Using VASP 6.6.1 with PBE+U, formation energy is calculated candidate by candidate to find which of 12 crystals of space group P31c that contain oxygen reaches -1.925 eV/atom within 0.040 eV/atom.

Earlier calculations give the volume per atom of each candidate, as listed below.

```
candidate	volume per atom (Å³)
Li2V3NiO8	10.4
Mg2V3O8	11.1
Li2V3MnO8	10.8
Mn3Cu2BiO8	12.4
RbFeSnO4	20.1
NiBi3O6	16.4
Li2Mn3SbO8	10.9
MnBi3O6	15.8
V3MnAg2O8	13.2
VMn3Ag2O8	12.1
V3Zn2O8	11.2
CsNiSiO4	17.0
```

The choice of candidates relies on a trend from earlier results for crystals of space group P31c that contain oxygen: a larger volume per atom mostly goes with a higher formation energy.

The calculation for VMn3Ag2O8 comes first and returns -1.643 eV/atom. A smaller volume per atom is needed, and Li2V3NiO8 (10.4 Å³) is calculated next, returning -2.305 eV/atom. A straight line through the last two results puts the target at a volume per atom of about 11.4 Å³. Closest among those left is V3Zn2O8 (11.2 Å³), which gives -2.249 eV/atom. The search concluded without a match. Based on the results obtained and the rule guiding the selection, the desired crystal should have a volume per atom between 11.2 Å³ and 12.1 Å³, yet none of the remaining untried candidates falls within this range. The closest computed value, -1.643 eV/atom, was found for VMn3Ag2O8.